Calculations with PBEsol in the unnamed plane-wave code were run for SnO2 (rutile) to find the share of Sn replaced by Na giving a distance to the site's neighbours of 2.224 Å, within 0.006 Å. Calculations were possible only at 0, 6.25, 12.5 and 25 %, so the search was restricted to these settings.

The first run, at 0 %, gave 2.069 Å. The opening run sat at one end of the range of settings, and its result was too low. That left settings on one side only, and the run at 6.25 % that followed gave 2.221 Å. This was within the tolerance, and the search ended there.